The aim is to identify one of 11 crystals of space group C2/m that contain oxygen with a band gap of 1.9 eV, accurate to 0.2 eV, and PBEsol calculations in VASP 6.6.1 are carried out candidate by candidate. As a starting point, the formation energy of every candidate is available from earlier calculations, and these values are given in the following table.

| candidate | formation energy (eV/atom) |
|---|---|
| Ga2O3 | -1.97 |
| Lu2C2O7 | -2.32 |
| ZrHf4O10 | -3.60 |
| Lu2Pb2O7 | -2.11 |
| ZnFeO2 | -1.08 |
| Sr4CoSbO8 | -2.33 |
| Ca2Nb2O7 | -3.02 |
| Sr4IrSbO8 | -2.22 |
| LiFeO2 | -1.60 |
| Sr4RhSbO8 | -2.28 |
| Mg4ZnO5 | -2.54 |

Earlier results for crystals of space group C2/m that contain oxygen point to a common trend: where the formation energy is higher, the band gap is mostly smaller. This relation guided the choice of candidates. The search starts with Ca2Nb2O7, for which the calculation gives 4.0 eV. Too high a result leads next to Sr4IrSbO8, whose formation energy of -2.22 eV/atom is higher, and the calculation gives 0.0 eV. On a linear estimate from the two latest results, the target corresponds to a formation energy of roughly -2.60 eV/atom, so Mg4ZnO5 (-2.54 eV/atom), the closest of those left, is calculated next and yields 3.4 eV. Joining the last two results by a straight line suggests a formation energy near -2.40 eV/atom. The nearest remaining candidate is Sr4CoSbO8, with -2.33 eV/atom, for which the result is 0.0 eV. After four runs, the search ends without a match. Both the accumulated results and the selection rule point to a formation energy between -2.54 eV/atom and -2.33 eV/atom for the sought crystal, but no remaining candidate lies in this range, and the nearest result, 3.4 eV, belongs to Mg4ZnO5.